At which biaxial strain in the (001) plane does the strain normal to the plane of In3SbAsP (Pm) come to 0.587 %, within 0.100 %? We settle this by calculations with PET-OMAD-S in UPET. Calculations are available only at the following settings: -2, -1, +1 and +2 %.

Starting at +2 %, the result is -1.210 %.
With the result too low, we can rely on a simple physical fact: a crystal that is stretched in a plane usually gets thinner across it. The setting that this suggests next is +1 %, and it gives -0.619 %.
A linear estimate from the last two points puts the target near -1.0 %, so we run at -1 %, the closest setting, and obtain 0.642 %.
That is close enough to the target of 0.587 %, and the search stops.